I ask at which pressure the lattice parameter a of SrPbP (P-6m2) reaches 4.851 Å, within 0.006 Å, and answer this with PET-OMat-S calculations in UPET. The settings available to me were 0, 2, 4 and 6 GPa, and I have no results in between.

My first run, at 0 GPa, gives 4.897 Å.
At this point my result was too high. It is known that pressure usually shortens the lattice parameters, so the next setting I chose was 4 GPa, and it yielded 4.811 Å.
A straight line through the last two runs reaches the target at about 2.1 GPa. The nearest available setting is 2 GPa, which gives 4.849 Å.
This matches the target of 4.851 Å within the tolerance, so I stopped the search after three runs.